Tuning the Fermi velocity of CoSi2 (fluorite) by pressure

Target: a Fermi velocity of 7.93 ×10⁵ m/s for CoSi2 (fluorite), within 0.01 ×10⁵ m/s. Parameter: pressure. Method: r2SCAN in GPAW. Permitted settings for the runs: 0, 2, 4 and 6 GPa.

At 6 GPa, the calculated value is 7.96 ×10⁵ m/s.

Starting from an end setting gave a result that is too high. The search therefore proceeds in the one direction left open, to 4 GPa, where the result is 7.91 ×10⁵ m/s. Settings 4 GPa and 6 GPa are adjacent among those available, and the target of 7.93 ×10⁵ m/s lies between their results. Neither result is within the tolerance. The closest is that of 4 GPa, at 7.91 ×10⁵ m/s. Linear interpolation between the two results reaches 7.93 ×10⁵ m/s at about 4.8 GPa.